## Determination of the strain along [11-20] under uniaxial stress that gives NaLi2H3 (P-3m1) the required transverse strain

At which strain along [11-20] under uniaxial stress does NaLi2H3 (P-3m1) attain a transverse strain of 0.259 %, within a tolerance of 0.030 %? Calculations with PBEsol in VASP 6.6.1 are used to answer this. Runs can be carried out at -2, -1, +1 and +2 % only.

Starting at +1 %, the value obtained is -0.131 %. The present value is too low. As a crystal that is stretched in one direction usually shrinks across it, the appropriate next setting is -2 %. The calculation at this setting gives 0.267 %. As this lies within the tolerance, the search terminates here. The setting at which the value would equal 0.259 % exactly is, by interpolation, about -1.94 %.